# Searching among crystals of space group P-6m2 for a crystal with a chosen maximum zone-centre phonon frequency without LO shift

Among 10 crystals of space group P-6m2, one with a maximum zone-centre phonon frequency without LO shift of 664.62 cm⁻¹ within 20.00 cm⁻¹ is sought. The calculations use PET-OMat-S in UPET, one candidate at a time. Listed here is bulk modulus for the candidates, as found in earlier calculations.

\begin{tabular}{lr}
\hline
candidate & bulk modulus (GPa) \\
\hline
NbMo2CN2 & 339.2 \\
Zr6AlSiC4 & 149.8 \\
Li2TiZnO4 & 112.6 \\
Al9CdFeMo & 58.0 \\
Ti2MoSiC2 & 206.0 \\
Al5GaN6 & 186.6 \\
InAg9Sn2 & 71.0 \\
In2Ag3Au3 & 88.8 \\
GaFe6Sn & 115.1 \\
WMoSb2 & 145.3 \\
\hline
\end{tabular}

Guiding the choice is a rule from earlier results for crystals of space group P-6m2: a higher bulk modulus mostly comes with a higher maximum zone-centre phonon frequency without LO shift.

Starting with GaFe6Sn, the calculation gives 282.89 cm⁻¹. The value lies below the target. A candidate with a higher bulk modulus is needed. Ti2MoSiC2, at 206.0 GPa, gives 659.46 cm⁻¹. The search is complete after two runs, since this crystal meets the target.